### Finding the strain along [111] under uniaxial stress that gives LaAlO3 (cubic perovskite) a target mean nearest-neighbour distance

Search over strain along [111] under uniaxial stress for LaAlO3 (cubic perovskite), target mean nearest-neighbour distance 2.0583 Å within 0.0010 Å, using PET-OMAD-S in UPET 0.3.1. Choice of setting is restricted to -3, -1.5, 0, +1.5 and +3 %.

The first setting, 0 %, gives 2.0541 Å.

The value is too low. Since stretching a crystal usually moves its atoms apart, the next setting is +1.5 %, which gives 2.0579 Å.

This is within tolerance, and the search ends after two runs.